Finding the biaxial strain in the (001) plane that gives Mg3CdO4 (Pm-3m) a chosen strain normal to the plane

The aim is to find the biaxial strain in the (001) plane at which Mg3CdO4 (Pm-3m) has a strain normal to the plane of -0.71 %, within 0.10 %. Each run is a PBEsol calculation in SIESTA. The available settings are -2, -1, +1 and +2 %, and no others can be run.

The first run, at +2 %, gives -1.32 %. So far the result is too low. It is known that a crystal that is stretched in a plane usually gets thinner across it. This points to +1 % as the next setting, which gives -0.69 %. That lies within the tolerance around the target of -0.71 %. The search stops here.